Finding the pressure that gives In2NiCu2Ag3 (R3m) the wanted lattice parameter c

I looked for the pressure that brings the lattice parameter c of In2NiCu2Ag3 (R3m) to 21.5416 Å, within 0.0500 Å, using PET-OMAD-S in UPET 0.3.1. Only 0, 5, 10, 15 and 20 GPa are available as settings for the runs, so intermediate values can't be checked directly.

The first setting tried is 15 GPa, which gives 21.1092 Å. The value so far is too low. Since pressure usually shortens the lattice parameters, the next setting to try is 5 GPa, which gave 21.5738 Å. That sits within the tolerance of the target, so no further runs are needed. Total: two runs.